Goal: find the strain along [11-20] under uniaxial stress at which the volume per atom of BN (P6_3/mmc) reaches 9.218 Å³, within 0.010 Å³. Calculations with GFN1-xTB in tblite. The grid of settings is fixed at -0.8, 0, +0.8 and +1.6 %, so every run has to use one of these.

The first calculation, at 0 %, returns 9.190 Å³.

As stretching a crystal usually gives it more volume, a value that is too low calls for a step toward +0.8 %. That run gives 9.242 Å³.

0 % and +0.8 % are adjacent settings whose results enclose 9.218 Å³. Neither is within tolerance, so the search stops without a match. +0.8 % is nearer, at 9.242 Å³. By linear interpolation the target would be reached at about +0.43 %.